The volume per atom of SrAlGeH (P3m1) as a function of biaxial strain in the (0001) plane, with a search for a target value

Using PBE in GPAW 26.7.0, I searched for the biaxial strain in the (0001) plane that gives SrAlGeH (P3m1) a volume per atom of 19.5 Å³, within 0.1 Å³. Runs were possible only at -1, 0, +1 and +2 %, so the answer is limited to these settings.

The run at 0 % comes first and gives 19.8 Å³. Because stretching a crystal usually gives it more volume and the current value is too high, the next setting to try is -1 %. It gives 19.5 Å³. That is close enough to the target of 19.5 Å³, and the search ends here.